Dependence of the minimum direct gap of SeC2S2N2 (Pnma) on the pressure

This section determines the pressure that brings the minimum direct gap of SeC2S2N2 (Pnma) to 4.71 eV, to within 0.01 eV, using G0W0@HSE06 as implemented in VASP 6.6.1. The atomic positions and cell shapes were optimized in advance with another method, r2SCAN+D3(BJ). Calculations are available only at the settings 0, 0.5, 1 and 1.5 GPa.

Starting at 0 GPa, the calculation produces 4.93 eV. First run: extreme setting, value too high. Only the settings on one side remain, so 0.5 GPa comes next. Result: 4.81 eV. A linear estimate from the last two results places the target near 0.92 GPa. The closest setting that can be used is 1 GPa, and it yields 4.71 eV. The result falls within the tolerance, which ends the search after three runs.

All of the runs described so far are collected in the following table in the order in which they were made.

| pressure (GPa) | minimum direct gap (eV) |
|---|---|
| 0 | 4.93 |
| 0.5 | 4.81 |
| 1 | 4.71 |